**Screening crystals that contain indium for one particular band gap**

Among 10 crystals that contain indium, we look for a band gap of 0.23 eV, within 0.04 eV. Calculations with PBEsol in VASP handle one candidate at a time.

Earlier calculations already give the mean nearest-neighbour distance of each candidate. The table below lists them.

| candidate | structure | mean nearest-neighbour distance (Å) |
|---|---|---|
| AlIn3BiAs3 | Amm2 | 2.6215 |
| LiIn3Sb2Te2 | P-4m2 | 2.7751 |
| YZr2InN4 | Cmmm | 2.3018 |
| InPO4 | Cmmm | 1.7736 |
| Ga5InSbAs2P3 | Pm | 2.4089 |
| Al2InAs3 | Cmc2_1 | 2.4838 |
| In8AsP7 | Cm | 2.4025 |
| AlInBi2 | F-43m | 2.7985 |
| Ga2InBiO6 | P-3m1 | 2.0116 |
| InAgAuSn | P3m1 | 2.8019 |

The choice of candidates draws on a trend seen in crystals that contain indium. There, a larger mean nearest-neighbour distance mostly goes with a smaller band gap.

The first calculation is for InAgAuSn. It yields 0.00 eV. This is below the target. A candidate with a smaller mean nearest-neighbour distance should help, and AlIn3BiAs3 has one, at 2.6215 Å. Its result is 0.00 eV. The result is too low. The next pick is Ga5InSbAs2P3, with a smaller mean nearest-neighbour distance of 2.4089 Å. It returns 0.22 eV. This crystal matches 0.23 eV closely enough. The search is over.